## A search of crystals of space group Imm2 for a prescribed minimum optical phonon frequency

One of 12 crystals of space group Imm2 is to be identified whose minimum optical phonon frequency comes to 114 cm⁻¹, within 4 cm⁻¹. The candidates are calculated in turn with PET-MAD-S 1.6 in UPET. From earlier calculations, the mean nearest-neighbour distance of the candidates is as follows.

| candidate | mean nearest-neighbour distance (Å) |
|---|---|
| Au2SnS3 | 2.41 |
| GaIn2P3 | 2.43 |
| Al3As2P | 2.41 |
| AlGaInP3 | 2.40 |
| HfTi4CN4 | 2.13 |
| AlGaTlP3 | 2.41 |
| Zn2CdO3 | 2.00 |
| Au2SnSe3 | 2.53 |
| Au2SnTe3 | 2.73 |
| Zn5Te2Se3 | 2.49 |
| Al2Ga3Sb2As3 | 2.50 |
| Al3AsP2 | 2.38 |

Among crystals of space group Imm2, a larger mean nearest-neighbour distance has mostly gone with a lower minimum optical phonon frequency in earlier results, and the choice is made accordingly.

The first calculation, for Al2Ga3Sb2As3, yields a minimum optical phonon frequency of 55 cm⁻¹. The value lies below the target. Choosing a smaller mean nearest-neighbour distance, the next candidate is HfTi4CN4 at 2.13 Å, giving 133 cm⁻¹. The result exceeds the target. The next candidate is therefore Al3AsP2, whose mean nearest-neighbour distance is larger at 2.38 Å. Its result is 116 cm⁻¹. This crystal is therefore the one sought, and the search ends.